# Selection of crystals of space group P-3m1 that contain oxygen by effective hole mass

Which of 12 crystals of space group P-3m1 that contain oxygen has an effective hole mass of 1.2 mₑ, within 0.1 mₑ? The effective hole mass is calculated for one candidate at a time with PBE in CP2K. The crystal structures had been relaxed with PBEsol before these calculations.

The band gaps of the candidates come from earlier calculations. They are as follows.

```
candidate   band gap (eV)
YGa2InO6            1.941
Hf2TiO6             1.965
AlGa2InO6           2.196
Ce2ZrO6             1.925
SnSiO4              1.567
ScGa2InO6           2.158
Sc2O3               3.479
Ba3ZrHf2O9          3.415
Ce2HfO6             1.852
Y2O3                4.229
Hf2GeO6             2.195
YScO3               3.587
```

Within crystals of space group P-3m1 that contain oxygen, the effective hole mass is mostly smaller where the band gap is larger. Earlier results show this trend. It guides which candidate comes next.

The first run is for SnSiO4. Its effective hole mass is 2.1 mₑ. Too high. Sc2O3 is chosen next for its larger band gap of 3.479 eV. The result is 0.8 mₑ. Below the target. The search turns to Ba3ZrHf2O9, whose band gap is 3.415 eV, a smaller value. Its result is 1.1 mₑ. The crystal meets the target. No further candidates are needed.